The aim here is to find the pressure that gives SiO2 (P3_121) a lattice parameter c of 5.41 Å within 0.01 Å. All calculations were done with MACE-MPA-0 in MACE. Only 0, 3, 6 and 12 GPa can be used as settings.

A first run at 0 GPa results in 5.52 Å. At this point the result was too high. It is known that pressure usually shortens the lattice parameters, so the next run used 6 GPa and gave 5.34 Å. A linear estimate from the last two points gives about 3.7 GPa, so I chose the nearest available setting, 3 GPa. This yields 5.41 Å. This is within the tolerance of the target, so I stopped the search here.